Searching among point defects in crystals that contain oxygen for a given change in volume per atom

The question addressed here is which of 11 point defects in crystals that contain oxygen has a change in volume per atom of -1.6 %, within 0.2 %. The change in volume per atom is calculated with r2SCAN in VASP 6.6.1 for one candidate at a time.

Previous calculations supply the distance to the site's neighbours of all candidates considered here, which are listed in the following table.

| candidate | crystal structure | defect | mean distance to neighbours (Å) |
|---|---|---|---|
| MgZnGeO4 | Imma | Au-doped, cell of 28 atoms | 2.2669 |
| Ba2FeWO6 | Fm-3m | Ni-doped, cell of 40 atoms | 2.1070 |
| SnSiO4 | P2_1 | Ga-doped, cell of 24 atoms | 2.0856 |
| KNbO3 | R3m | Ru-doped, cell of 35 atoms | 1.8984 |
| Ba2TiSnO6 | Fm-3m | In-doped, cell of 40 atoms | 2.1575 |
| LaTaO4 | Cmc2_1 | 6.25% P | 2.4720 |
| RbLiTa2O6 | Pmm2 | 16.7% F | 2.2782 |
| MgTiO3 | R-3 | 16.7% P | 2.5563 |
| Ta2NbSbO10 | Cm | 10% N | 2.0020 |
| La3AlO | Pm-3m | S-doped, cell of 40 atoms | 2.6964 |
| La2BiO2 | I4/mmm | 10% Lu | 2.2010 |

Earlier results for point defects in crystals that contain oxygen show that those with a larger distance to the site's neighbours mostly have a larger change in volume per atom, and this trend guides the choice of candidates.

The search opens with In-doped Ba2TiSnO6, for which the change in volume per atom comes to 1.2 %. With the value too high, the next choice is Ga-doped SnSiO4, which has a smaller distance to the site's neighbours of 2.0856 Å and gives 3.0 %. This result for Ga-doped SnSiO4 departs from the expected trend and moves away from the target, a sign that other factors besides the distance to the site's neighbours play a part. The search is therefore continued. Because the value exceeds the target, Ru-doped KNbO3 is tried next, since its distance to the site's neighbours of 1.8984 Å is smaller. It returns -1.6 %. The search therefore ends with this crystal, which matches the target of -1.6 % after three runs.